### The ionisation energy of ZrSnS4 (single layer) as a function of biaxial strain in its plane

The question here is which biaxial strain in its plane gives ZrSnS4 (single layer) an ionisation energy of 6.596 eV, within 0.006 eV, and we settled it with PBEsol calculations in ABINIT. The available runs are restricted to -0.5, 0, +0.5 and +1 %, and intermediate settings were not computed.

The first run, at 0 %, gives 6.524 eV. Since the value is too low and one run cannot tell which way to go, we checked +1 % as well and found 6.597 eV. With this the target of 6.596 eV is met within the tolerance, and the search is complete. By interpolation between the runs, 6.596 eV itself corresponds to about +0.986 %.